The aim here is to find the strain along [0001] under uniaxial stress that gives MgO (P6_3/mmc) a minimum direct gap of 3.08 eV, within 0.01 eV. I ran the calculations with WC in Elk. All structures come from an earlier relaxation with PBE, and I used them as they were. Runs can be done at 0, +0.75, +1.5 and +2.25 % and at no other setting.

My first run was at 0 %. It gave 3.17 eV. The first run, made at the limit of the available settings, produced a value that was too high. All remaining candidates therefore lay on one side of it, and of these I took +1.5 %, which gave 3.11 eV. Drawing a straight line through the last two results, I expected the target near +2.25 %. The closest setting I could use was +2.25 %, which gave 3.08 eV. Since this lies within the tolerance, no further runs were needed. The search took three runs in total.